Here the biaxial strain in the (001) plane is varied until the Fermi velocity of TaVH (Cm) lies within 0.006 ×10⁵ m/s of 4.748 ×10⁵ m/s. Every run uses r2SCAN and the program Quantum ESPRESSO. The crystal structures had been relaxed beforehand with PBEsol. Only the settings -3, -2, -1 and 0 % can be computed. Intermediate values are not available.

Starting at 0 %, the result is 4.621 ×10⁵ m/s. With the first run made at a limit of the range and its value too low, settings on only one side are left for consideration. −1 % is selected next. The result is 4.642 ×10⁵ m/s. The direction was correct but the distance too small, so −2 % comes next, giving 4.679 ×10⁵ m/s. From a linear estimate, about −3.9 % should hit the target. The closest available setting is −3 %, and its result is 4.745 ×10⁵ m/s. The value is now close enough to 4.748 ×10⁵ m/s, and no further runs are needed.